We are given 8 crystals of space group P-6m2 and need one with a Drude plasma energy of 2.858 eV, to within 0.200 eV. Candidates are calculated one by one using PBEsol in Quantum ESPRESSO. Before starting, we collect the volume per atom of each candidate from earlier calculations in a table.

| candidate | volume per atom (Å³) |
|---|---|
| Nb2VN3 | 9.94 |
| Hf2TaN3 | 11.29 |
| PtIr3 | 14.35 |
| Ti2CN | 11.31 |
| HfTiN2 | 10.38 |
| Nb2MoCN2 | 10.55 |
| Nb2VCN2 | 10.11 |
| RhRu3 | 13.37 |

Among crystals of space group P-6m2, earlier results show that the Drude plasma energy is mostly higher where the volume per atom is larger. This rule guides the search.

1. We begin with Nb2VN3 and obtain 1.666 eV.
2. To bring the value up, the next candidate has a larger volume per atom: Nb2MoCN2 (10.55 Å³). It returns 2.944 eV.

This is the crystal we were looking for, so the search ends.